### Control of the lattice parameter a of MgSnBi2O6 (Cm) by way of the pressure

The aim is to find the pressure at which MgSnBi2O6 (Cm) has a lattice parameter a of 5.75 Å, to within 0.01 Å. Each run uses PET-MAD-S 1.6 in UPET 0.3.1. Only the settings 0, 2.5, 5 and 7.5 GPa can be computed.

The search begins at 0 GPa, which gives 5.92 Å. It is established that pressure usually shortens the lattice parameters. With the value so far too high, the search continues at 2.5 GPa. The result is 5.85 Å. A straight line through the last two runs reaches the target at about 6.1 GPa. The nearest available setting is 5 GPa, which gives 5.80 Å. By a linear estimate from the two most recent runs, the target lies at about 7.5 GPa. At 7.5 GPa, the nearest available setting, the result is 5.75 Å. This meets the tolerance. The search is complete.